Runs with r2SCAN in VASP are to find the biaxial strain in the (0001) plane at which the mean nearest-neighbour distance of GaBAsP (P3m1) is 2.145 Å, within 0.001 Å. The settings are limited to -2.4, -1.6, -0.8 and 0 %.

The first setting, 0 %, gives 2.161 Å. Because stretching a crystal usually moves its atoms apart and the current value is too high, −1.6 % is tried next. It gives 2.149 Å. The last two points, joined by a straight line, give about −2.13 %. Closest available is −2.4 %, giving 2.143 Å. No match. The target of 2.145 Å sits between the results for the adjacent settings −2.4 % and −1.6 %, both outside tolerance. −2.4 % is closest with 2.143 Å. A straight line between the two results meets the target at roughly −2.13 %.